This entry seeks the share of Be replaced by Ru at which TiBe (CsCl type) has a shear modulus of 86.36 GPa. A deviation of 0.60 GPa is accepted. The runs use PBEsol in VASP. The permitted settings are 0, 25, 50, 75 and 100 %. Runs at other settings are not possible.

The first run, at 100 %, gives 115.71 GPa. The first setting tried was the outermost one available. The value it produced was too high. Only one direction is left open. The next run uses 50 % and returns 87.49 GPa. More of the same change is needed. At 0 % the value is 77.70 GPa. The target falls between the runs at 0 % and 50 %. The next run is placed at 25 %. The result is 84.33 GPa. The settings 25 % and 50 % are neighbours among those available. The target of 86.36 GPa lies between their results. Neither result is within the tolerance. The closer of the two is 50 %, with 87.49 GPa. A straight line between the two results reaches the target at about 41 %.